This search looks for the pressure at which the minimum direct gap of GaAl3N4 (P-43m) comes to 4.89 eV, within 0.01 eV, using G0W0@PBE in VASP 6.6.1. A relaxation with PBEsol precedes these calculations and supplies the crystal structures. For this question, the workflow performs runs at 0, 4, 8, 12 and 16 GPa and at no intermediate setting.

The search begins at 12 GPa, with a result of 4.86 eV.

This is too low, and one run does not show which way to move, so the second run goes to 16 GPa. It gives 4.89 eV.

The search ends at 16 GPa with 4.89 eV, close enough to 4.89 eV, after two runs.